Finding the strain along [11-20] under uniaxial stress at which InAgO2 (R-3m) has a desired density

Using the unnamed code with r2SCAN, we searched for the strain along [11-20] under uniaxial stress that brought the density of InAgO2 (R-3m) to 7.24 g/cm³, within a tolerance of 0.01 g/cm³. Only the settings -3, -2, -1 and 0 % were available for the calculations.

We started at -3 % and obtained 7.28 g/cm³. The result was too high, so the next setting was taken on the side indicated by the relation that stretching a crystal usually lowers its density. -2 % was then calculated, giving 7.24 g/cm³. This met the target of 7.24 g/cm³ within the tolerance, completing the search after two runs.